Density of Mg2GaAgSe4 (Pmn2_1) as a function of biaxial strain in the (010) plane

Goal: find the biaxial strain in the (010) plane at which Mg2GaAgSe4 (Pmn2_1) has a density of 4.358 g/cm³, within 0.006 g/cm³. We use LDA calculations in SIESTA. Values are available at 0, +1.2, +2.4 and +3.6 %. Other settings have no entries.

At +2.4 %, the first run gives 4.394 g/cm³.

Because stretching a crystal usually lowers its density, a value that is too high calls for a move to +3.6 %. The run with +3.6 % gives 4.357 g/cm³. That is within the tolerance. In total the search took two runs.